We look for a density of 2.30 g/cm³, within 0.40 g/cm³, among 13 crystals of two elements, calculating one candidate at a time with PBE in VASP 6.6.1.

The mean atomic mass of every candidate is already known:

| candidate | mean atomic mass (u) |
|---|---|
| PbTe (P-6m2) | 167 |
| ZnRe (WC type) | 126 |
| Ca3Sc (Cu3Au type) | 41 |
| Si5Ge (P-62m) | 36 |
| CaH5 (C2) | 8 |
| GaSi3 (Cu3Au type) | 38 |
| RbGe2 (R-3m) | 77 |
| MgPd (CsCl type) | 65 |
| Cs4Zn (I422) | 119 |
| W3C2 (P4/mmm) | 115 |
| Mo2H5 (P4mm) | 28 |
| Rb2Ag (P4/mmm) | 93 |
| Cd2S5 (C2) | 55 |

For crystals of two elements, earlier results suggest that the density is mostly higher when the mean atomic mass is higher. We let this guide the search. The calculation for PbTe, the first candidate, gives 7.78 g/cm³. That is too high, so the next crystal should have a lower mean atomic mass: Rb2Ag, with 93 u. It gives 2.44 g/cm³. So this is the crystal we wanted, found after two runs.